### Value of shear strain between [001] and [110] giving a required minimum direct gap for BaTiO3 (cubic perovskite)

Runs with r2SCAN in VASP determine at which shear strain between [001] and [110] the minimum direct gap of BaTiO3 (cubic perovskite) comes to 2.264 eV, within 0.010 eV. Runs are possible only at the following settings: 0, +1.5, +3 and +4.5 %.

The first run, at 0 %, gives 2.303 eV. The result of the first run, made at an end of the range, is too high. Only settings on one side are left, and +1.5 % comes next, giving 2.229 eV. No setting meets the tolerance. The target of 2.264 eV lies between the results for the neighbouring settings 0 % and +1.5 %, but neither is close enough. The closer is +1.5 %, with 2.229 eV. A straight line between the two reaches the target at about +0.8 %.